**The Debye temperature of crystals that contain germanium and a search for a set value**

Goal: a Debye temperature of 600.40 K, within 20.00 K, among 13 crystals that contain germanium. Candidates are calculated singly with PBE in SIESTA. Earlier calculations give the mean nearest-neighbour distance of each candidate:

| candidate | structure | mean nearest-neighbour distance (Å) |
|---|---|---|
| TiPtGe | half-Heusler | 2.600 |
| MgGeN2 | R3m | 1.909 |
| Zr3GeO8 | Cmmm | 2.023 |
| Sc3GeSn | Pm-3m | 2.721 |
| CaCdGeSe3 | P-6 | 2.753 |
| Ge2SeS | R-3m | 2.779 |
| SiGe | Pmma | 2.422 |
| HfGeO4 | Cmmm | 1.975 |
| Mg4GeSn | P4/mmm | 2.853 |
| SiGe | zinc blende | 2.440 |
| ZnPtGe2 | P-3m1 | 2.596 |
| ZnGeN2 | R-3m | 2.114 |
| ZnGeN2 | R3m | 1.905 |

Among crystals that contain germanium, a larger mean nearest-neighbour distance mostly goes with a lower Debye temperature, as earlier results show. The search uses this to pick candidates. Starting with Sc3GeSn, the Debye temperature comes out as 337.70 K. This is too low, so the next candidate has a smaller mean nearest-neighbour distance: ZnGeN2 (R-3m), at 2.114 Å. It gives 616.84 K. Its value matches the target of 600.40 K within the tolerance, so this is the crystal we were looking for.